Target: a longitudinal speed of sound of 6.18 km/s, within 0.10 km/s. Candidates: 10 crystals that contain nitrogen. Method: MACE-MPA-0+D3(BJ) in MACE 0.3.16, one candidate per run.

From earlier calculations, the candidates have the following volumes per atom:

| candidate | structure | volume per atom (Å³) |
|---|---|---|
| Al5GaN6 | P31m | 10.6 |
| TiSi2GeN4O2 | P1 | 13.1 |
| Si3Pb3N8 | P-6 | 13.8 |
| InSiCN | P3m1 | 12.5 |
| Ga2InN3 | Imm2 | 12.7 |
| AlGaIn3N5 | R3m | 13.7 |
| Sc2Al2InN5 | R3m | 10.3 |
| Y5Sc3In4N12 | I-4m2 | 13.1 |
| Y2AlInN4 | R3m | 12.5 |
| Al2PN | P3m1 | 14.8 |

Within crystals that contain nitrogen, earlier results indicate that the longitudinal speed of sound is mostly lower where the volume per atom is larger. This guides which candidate comes next.

Candidate one is Si3Pb3N8, at 4.13 km/s.

This is too low, so the next candidate has a smaller volume per atom: InSiCN, at 12.5 Å³. It gives 6.99 km/s.

Too high, so the search moves to a larger volume per atom and takes TiSi2GeN4O2 (13.1 Å³), which yields 5.95 km/s.

Below the target. Next is Ga2InN3, whose volume per atom is smaller at 12.7 Å³, giving 6.22 km/s.

That matches the target of 6.18 km/s, so this is the crystal sought. The search ends after four runs.